Aim: find the pressure at which CO2 (Cmce) has an effective hole mass of 2.16 mₑ (tolerance 0.06 mₑ). Method: OFR2, run in VASP. The crystal structures used here come from relaxations done with HSE06+D3. Possible settings for the runs: 0, 2, 4 and 8 GPa only.

At 0 GPa the result is 3.23 mₑ. An end setting was used first and its value is too high. Only one side is left to search, and 4 GPa comes next, with 2.33 mₑ. Not there yet, though the trend is right. The run at 8 GPa gives 2.05 mₑ. Between 4 GPa and 8 GPa there is no further setting, and the target of 2.16 mₑ sits between them. Neither result is within tolerance. Nearest: 8 GPa, giving 2.05 mₑ. Interpolating linearly gives about 6.4 GPa.